Below, 16 crystals that contain tin are examined one at a time until one has a maximum zone-centre phonon frequency without LO shift within 40.00 cm⁻¹ of 313.21 cm⁻¹. Each maximum zone-centre phonon frequency without LO shift is calculated with PBEsol in the unnamed plane-wave code.

For each candidate, the mean nearest-neighbour distance from earlier calculations is as follows.

```json
[
  {"candidate": "SnC7 (P3m1)", "mean nearest-neighbour distance (Å)": 1.64},
  {"candidate": "NiAuPdSn (P3m1)", "mean nearest-neighbour distance (Å)": 2.51},
  {"candidate": "InCu2Sn (P-6m2)", "mean nearest-neighbour distance (Å)": 2.58},
  {"candidate": "SiSn2Pb (P2_1/m)", "mean nearest-neighbour distance (Å)": 2.63},
  {"candidate": "Cd4Sn3Pb (I-42m)", "mean nearest-neighbour distance (Å)": 2.94},
  {"candidate": "SrCdSnH2 (P3m1)", "mean nearest-neighbour distance (Å)": 2.04},
  {"candidate": "KLaSn2O6 (P4/mmm)", "mean nearest-neighbour distance (Å)": 2.18},
  {"candidate": "ZnSnAs2 (I-42d)", "mean nearest-neighbour distance (Å)": 2.49},
  {"candidate": "InAg4Sn2Sb (I4/mmm)", "mean nearest-neighbour distance (Å)": 2.82},
  {"candidate": "GeSn2P4 (P2_1/m)", "mean nearest-neighbour distance (Å)": 2.42},
  {"candidate": "Mg2SnS3 (Immm)", "mean nearest-neighbour distance (Å)": 2.61},
  {"candidate": "AgPd2Sn (Heusler)", "mean nearest-neighbour distance (Å)": 2.77},
  {"candidate": "InCu6Sn (P-6m2)", "mean nearest-neighbour distance (Å)": 2.59},
  {"candidate": "AgSn3 (P-3m1)", "mean nearest-neighbour distance (Å)": 3.05},
  {"candidate": "SiSnPb8 (Cm)", "mean nearest-neighbour distance (Å)": 2.85},
  {"candidate": "SnPb2S3 (Immm)", "mean nearest-neighbour distance (Å)": 2.90}
]
```

In earlier results for crystals that contain tin, the maximum zone-centre phonon frequency without LO shift was mostly lower when the mean nearest-neighbour distance was larger. The next candidate is chosen with this in mind. For the first candidate, SiSnPb8, the maximum zone-centre phonon frequency without LO shift comes out as 263.06 cm⁻¹. The value lies below the target. The next candidate, InAg4Sn2Sb, has a smaller mean nearest-neighbour distance of 2.82 Å and yields 149.43 cm⁻¹. The rule of thumb fails for InAg4Sn2Sb, whose result lies further from the target. So the mean nearest-neighbour distance is not the only thing that counts. We continue the search. Since the value falls short of the target, Mg2SnS3 was taken next because of its smaller mean nearest-neighbour distance of 2.61 Å. The result is 276.81 cm⁻¹. This crystal is the one the search was for. It took three runs to find it.